The target is a mean nearest-neighbour distance of 2.356 Å for AlCl3 (single layer), with a tolerance of 0.002 Å. The biaxial strain in its plane is varied, and each setting is calculated with PBE in Quantum ESPRESSO 7.5. Only the values -1, 0, +1 and +2 % can be sampled in the calculations.

The first run, at 0 %, gives 2.343 Å.
The value so far is too low. We know that stretching a crystal usually moves its atoms apart. The next run therefore used +1 %. It gave 2.351 Å.
A straight line through the last two runs reaches the target at about +1.6 %. The nearest available setting is +2 %, which gives 2.359 Å.
None of the available settings fits. The target of 2.356 Å lies between the results of the neighbouring settings +1 % and +2 %. Neither is close enough. The best is +2 %, which gives 2.359 Å. By a straight line, the target would be reached at about +1.6 %.